### Finding the biaxial strain in the (0001) plane that gives ScInPN (P3m1) a chosen band gap

The aim is to find the biaxial strain in the (0001) plane at which ScInPN (P3m1) has a band gap of 1.708 eV, within 0.010 eV. The runs use HSE06 in VASP. All structures were first relaxed with PBE. The values were then calculated on these structures. The possible settings are 0, +0.75, +1.5 and +2.25 %. Values between them were not calculated.

A first calculation at 0 % yields 1.518 eV. A result that is too low at an extreme setting leaves settings on one side only. The search therefore continued with +0.75 %. This run gave 1.617 eV. The last two runs define a straight line. It meets the target at about +1.44 %. The next run is at +1.5 %, the nearest setting. The result is 1.711 eV. The result lies within the tolerance. No further runs were needed.